For Co2RhRu (Cm), the biaxial strain in the (010) plane that brings the net spin moment per atom to 0.82 μB within 0.01 μB was sought through calculations with PBE in VASP. Calculations can be performed only at the following settings: -2, -1, 0, +1 and +2 %.

The first run, at 0 %, gave 0.77 μB. As the value was too low and the direction of change was not yet known, a second run was made at +1 %. It gave 0.80 μB. According to a straight line through the two latest results, the target lies at about +1.7 %. At +2 %, the nearest possible setting, 0.83 μB was obtained. As this falls within the tolerance, no further settings were examined.